# Tuning the volume per atom of HfTi3N4 (C2/m) by biaxial strain in the (100) plane

For HfTi3N4 (C2/m), which biaxial strain in the (100) plane gives a volume per atom of 9.70 Å³ within 0.03 Å³? Calculations with GFN1-xTB in tblite 0.8.0 decide. Only the settings -2.4, -1.2, 0, +1.2 and +2.4 % are available for calculation.

Starting at 0 %: 9.45 Å³. The value is too low. Given that stretching a crystal usually gives it more volume, the appropriate next setting is +2.4 %. The run with +2.4 % gives 9.71 Å³.

That meets the target of 9.70 Å³ within the tolerance, so no further run is needed. For exactly 9.70 Å³, interpolation between runs points to about +2.31 %.